## Finding the biaxial strain in its plane that gives BiSbSe3 (single layer) the right mean nearest-neighbour distance

The aim here is to find the biaxial strain in its plane at which the mean nearest-neighbour distance of BiSbSe3 (single layer) reaches 2.8730 Å, within 0.0020 Å. Calculations with r2SCAN in VASP 6.6.1 provide the answer. Because runs can only be performed at -1.2, 0, +1.2 and +2.4 %, the question comes down to choosing among these settings.

To begin with, a run at 0 % gives 2.8626 Å. So far the result is too low. Physics offers a guide here: stretching a crystal usually moves its atoms apart. Following that hint, the next run uses +2.4 % and yields 2.8850 Å. Fitting a straight line to the last two points puts the target near +1.1 %. At +1.2 %, the nearest setting available, the result is 2.8736 Å. That falls inside the tolerance, which brings the search to a close.